# Search among crystals of space group P-6m2 for a target elastic constant C44

Target: an elastic constant C44 of 98.9 GPa, within 7.0 GPa. Candidates: 11 crystals of space group P-6m2. Method: PBEsol in VASP 6.6.1, one candidate per run.

The table lists the volume per atom of every candidate, taken from earlier calculations.

```
candidate  volume per atom (Å³)
Nb2AsP                   16.324
VSnH                     12.338
Nb2WCN2                  10.624
V2W3C5                    9.851
HfW5N6                   10.259
Al3Ag                    16.320
KSr2AsBr2                33.253
Ni7Si4                   11.149
Cu2SnBi                  19.658
Ca3Te2Se                 29.547
Mg5HgO6                  12.383
```

Earlier results for crystals of space group P-6m2 show that those with a larger volume per atom mostly have a lower elastic constant C44. This guides the choice of candidates.

The search starts with Al3Ag, which gives 32.8 GPa. Too low. A crystal with a smaller volume per atom is chosen, V2W3C5 (9.851 Å³), and gives 202.2 GPa. A straight line through the last two results puts the target at a volume per atom of about 13.796 Å³. Of the remaining candidates, Mg5HgO6 comes nearest (12.383 Å³) and gives 54.7 GPa. Linear estimate from the last two results: a volume per atom of about 11.624 Å³. The closest remaining candidate is Ni7Si4, at 11.149 Å³. Result: 53.5 GPa. The result for Ni7Si4 runs against the expected trend. The volume per atom does not fully determine the outcome. Further candidates follow. Since the value is below the target, the search moves to a smaller volume per atom. HfW5N6, at 10.259 Å³, yields 102.0 GPa. The target is met by HfW5N6, at 102.0 GPa, after five runs.